Using LDA in CP2K 2026.2, we searched for the biaxial strain in the (001) plane that brings the strain normal to the plane of InAgSe2 (I-42d) to 2.048 %, with a tolerance of 0.300 %. Only the settings -2, -1, +1 and +2 % were available for runs, and no values between them have been computed.

A first run at +2 % yielded −3.067 %. The value obtained so far was too low, and since a crystal that is stretched in a plane usually gets thinner across it, the search moved to −1 %, which gave 1.503 %. The direction was right but the step was too small, so the following run went further, to −2 %, where we found 3.007 %. The settings −2 % and −1 % are neighbours, and the target of 2.048 % lies between their results, yet both miss it by more than the tolerance allows. The closest result came from −1 %, at 1.503 %, and a linear interpolation suggests the target would be reached at about −1.4 %.